This search looks for the strain along [0001] under uniaxial stress that gives Al4C3 (R-3m) a c-axis lattice thermal conductivity at 300 K of 22.2 W/(m K), within 0.2 W/(m K). All runs use PBEsol in Quantum ESPRESSO. Runs can only be done at the following settings: 0, +0.75, +1.5 and +2.25 %.

Our first run is at 0 %, with a result of 24.7 W/(m K). The first run already used the setting at one end of the range, and the result came out too high. That leaves only the settings on one side, so the next run uses +1.5 %, which gives 22.6 W/(m K). We are closer but not yet there, so the next run goes further, to +2.25 %. It gives 21.6 W/(m K). So the target of 22.2 W/(m K) is bracketed by two neighbouring settings, +1.5 % and +2.25 %, without either being close enough. The closest result is 22.6 W/(m K), for +1.5 %. A linear estimate between the two puts the crossing at about +1.80 %.